Here we search for the biaxial strain in the (0001) plane at which the mean nearest-neighbour distance of SiC (P6_3mc) equals 1.8996 Å to within 0.0006 Å, using PBEsol in VASP. The settings we can compute are limited to 0, +1.5, +3 and +4.5 %.

To begin with, we calculate at 0 % and get 1.8856 Å. So far the result is too low. We know that stretching a crystal usually moves its atoms apart, and that points the search toward +1.5 %. The run with +1.5 % gave 1.8962 Å. The direction was right, the distance too short. A run further along at +4.5 % gives 1.8999 Å. This is close enough to the target of 1.8996 Å, and the search ends after three runs. If we interpolate between the runs, the value of exactly 1.8996 Å lies at about +4.26 %.

To keep things easy to follow, all runs are collected below in the order they were done.

```
strain (%)  mean nearest-neighbour distance (Å)
0                                        1.8856
1.5                                      1.8962
4.5                                      1.8999
```